### Finding the biaxial strain in the (001) plane that gives Cd2SeS (I2_12_12_1) a chosen volume per atom

My aim was to find the biaxial strain in the (001) plane for which the volume per atom of Cd2SeS (I2_12_12_1) comes to 27.237 Å³ with an accuracy of 0.030 Å³. I did this with r2SCAN in VASP 6.6.1. Only -2, -1, 0, +1 and +2 % could be used as settings in my runs.

I started at 0 % and got 27.118 Å³. The value so far was too low. Since stretching a crystal usually gives it more volume, I moved to +1 %, which gave 27.247 Å³. That is close enough to the target of 27.237 Å³, and the search ended after two runs.